Calculations with r2SCAN in GPAW are used to search 14 crystals of space group Cmmm for one whose effective hole mass comes to 2.134 mₑ, allowing a deviation of 0.060 mₑ, with one candidate calculated at a time. As a starting point, the table below collects the band gap of each candidate, as obtained in earlier calculations.

\begin{tabular}{lr}
\hline
candidate & band gap (eV) \\
\hline
SiGeO4 & 4.0 \\
Rb2Pt3Se2S2 & 1.4 \\
CaZnO2 & 2.1 \\
La2ScTaO7 & 3.1 \\
Sr4MgZnN4 & 0.5 \\
YTaO4 & 3.2 \\
ScTaO4 & 3.1 \\
MgZn4CdO6 & 0.7 \\
SrSeS & 1.2 \\
ZrHf2TiO8 & 3.0 \\
ZrHf2SiO8 & 3.2 \\
Ta2O5 & 2.7 \\
SiGe3O8 & 3.1 \\
Ba3Ti2PbO9 & 1.8 \\
\hline
\end{tabular}

Previous results for crystals of space group Cmmm suggest a common trend: where the band gap is larger, the effective hole mass is mostly larger as well, and the search draws on this.

The search begins with Ba3Ti2PbO9, whose effective hole mass comes out as 1.388 mₑ. With the value too low, the next choice is Ta2O5, which has a larger band gap of 2.7 eV and gives 2.118 mₑ. With this result, the crystal in question is identified as the one that was sought, after two runs in total.